We seek, among 11 films with (11-20) faces, a crystal with an electron affinity of 0.914 eV. A deviation of 0.050 eV is accepted. Each candidate is calculated separately with PBE0@PBE, using GPAW 26.7.0. The structures used here come from an earlier relaxation with PBEsol. Earlier calculations give the band gap for every candidate. The following table lists them.

\begin{tabular}{lrrr}
\hline
candidate & crystal structure & film & band gap (eV) \\
\hline
MgCdTe2(11-20) & P3m1 & 4.6 Å & 4.1 \\
LiInO2(11-20) & R-3m & 6.4 Å & 3.8 \\
K2SeBr2O5(11-20) & – & 12 Å, Se at the surface & 4.2 \\
Pb2SeS(11-20) & R-3m & 8.5 Å & 2.4 \\
AlP(11-20) & wurtzite & 5.8 Å & 2.7 \\
RbKCl2(11-20) & R-3m & 6.8 Å & 6.1 \\
Li2Ga2S3O(11-20) & – & 8 Å, O at the surface & 4.2 \\
CaPbTe2(11-20) & R-3m & 9.0 Å & 2.7 \\
CdS(11-20) & wurtzite & 8.3 Å & 3.5 \\
MgZnTe2(11-20) & R3m & 4.4 Å & 4.1 \\
MgZnSeS(11-20) & P3m1 & 7.9 Å & 4.4 \\
\hline
\end{tabular}

Earlier results suggest a rule that holds for films with (11-20) faces. Where the band gap is larger, the electron affinity is mostly smaller. We follow this rule in choosing candidates.

We begin with CaPbTe2(11-20). The result is 2.662 eV.

Too high. We move to a larger band gap and select MgZnSeS(11-20), with 4.4 eV. There the value is 2.837 eV.

The rule of thumb fails for MgZnSeS(11-20). Its result lies further from the target. So the band gap is only a partial guide, and the search continues. With the result too high, we chose RbKCl2(11-20), whose band gap of 6.1 eV was larger. Its calculation gave 0.930 eV.

This crystal meets the requirement, and the search ends.